The aim is to find the strain along [111] under uniaxial stress that brings the density of MnSi (P2_13) to 6.26 g/cm³, with a tolerance of 0.01 g/cm³. Runs were done with LDA in GPAW. Only a fixed set of settings can be used for the runs, namely -1.6, -0.8, 0, +0.8 and +1.6 %.

A first calculation was made at 0 %, giving 6.31 g/cm³. The value so far is too high. Since stretching a crystal usually lowers its density, the next run uses +1.6 %, which gives 6.26 g/cm³. The result is close enough to the target of 6.26 g/cm³, and two runs were needed in total.